The question considered here is at which strain along [11-20] under uniaxial stress the uniaxial stress of CoPtSeO (R3m) reaches -3.4 GPa, to within 0.3 GPa. It is answered by calculations with PBE in VASP. Only the settings -3, -1.5, +1.5 and +3 % are accessible to calculation.

Starting at +3 %, one obtains 3.1 GPa.

At this stage the result is too high. It is known that more stretching needs more tensile stress, and the search therefore moves to -1.5 %, where the value is -1.7 GPa.

A straight line through the last two runs reaches the target at about -3.1 %. The nearest available setting is -3 %, which gives -3.4 GPa.

This result agrees with the target of -3.4 GPa within the tolerance, and the search ends after three runs.